Of 9 crystals of 5 elements, which reaches an estimated Vickers hardness of 4.3 GPa, within 0.2 GPa? Calculations with PET-OMat-S in UPET 0.3.1 answer this, one candidate at a time. The table gives the formation energy of every candidate from earlier calculations.

| candidate | structure | formation energy (eV/atom) |
|---|---|---|
| Al3GaB2AsP5 | Cm | -0.3129 |
| AlGa2BP2N2 | Pm | -0.3818 |
| Al2GaInSbAs3 | Pm | -0.2658 |
| Al3Ga3As2PN3 | P31m | -0.3070 |
| Al3GaIn2SbAs5 | Cm | -0.3053 |
| AlGa10InSb8As4 | P1 | -0.1813 |
| Al2Ga2SbAs2P | P2 | -0.3311 |
| AlGa3SbAsP2 | Pm | -0.3129 |
| Al2Ga2Sb2AsP | Pm | -0.2437 |

Earlier results for crystals of 5 elements show that a higher formation energy mostly goes with a lower estimated Vickers hardness. This guides the choice of candidates.

For Al3GaIn2SbAs5, the first candidate, the estimated Vickers hardness is 4.8 GPa. This is too high, so the next candidate has a higher formation energy: Al2GaInSbAs3, with -0.2658 eV/atom. It gives 4.6 GPa. The value lies above the target, so Al2Ga2Sb2AsP is chosen for its higher formation energy, -0.2437 eV/atom. It yields 4.9 GPa. Contrary to the rule of thumb, the result for Al2Ga2Sb2AsP moved away from the target, which shows that formation energy is not all that counts. Being above the target, this calls for a candidate with a higher formation energy. AlGa10InSb8As4, at -0.1813 eV/atom, gives 4.4 GPa. The result is within the tolerance. This crystal is the one sought, found after four runs.